**On the biaxial strain in the (001) plane required for a chosen density in TiMo (Cmmm)**

Using VASP 6.6.1 at the PBE level, we search for the biaxial strain in the (001) plane at which TiMo (Cmmm) attains a density of 7.503 g/cm³, to within 0.007 g/cm³. No settings other than -1, -0.5, 0, +0.5 and +1 % were included in the calculations.

The search begins at 0 %, where the value is 7.489 g/cm³.

The result to date is too low. It is established that stretching a crystal usually lowers its density, so the search continues with -0.5 %, for which a value of 7.524 g/cm³ is obtained.

Although the results for the adjacent settings -0.5 % and 0 % enclose the target of 7.503 g/cm³, neither is sufficiently close. The search therefore ends without a match, the best result being 7.489 g/cm³ for 0 %. Interpolating linearly gives an estimate of roughly -0.20 %.